For NbIr6Mo (P-6m2), the aim was to find the strain along [1-100] under uniaxial stress at which the density reaches 19.06 g/cm³, to within 0.01 g/cm³. The calculations were made with PBEsol in VASP 6.6.1. Only the settings 0, +0.8, +1.6 and +2.4 % can be run, and no values in between.

The first run, at 0 %, gave 19.31 g/cm³. With the result too high, I relied on the fact that stretching a crystal usually lowers its density. That points towards +0.8 %, which gave 19.23 g/cm³. A linear estimate from the last two runs places the target at about +2.50 %. I ran the nearest available setting, +2.4 %, and obtained 19.06 g/cm³. As this is within the tolerance, no further runs were needed. The search took three runs in total.

Below is a table of all the runs mentioned, kept in their original order.

| strain (%) | density (g/cm³) |
|---|---|
| 0 | 19.31 |
| 0.8 | 19.23 |
| 2.4 | 19.06 |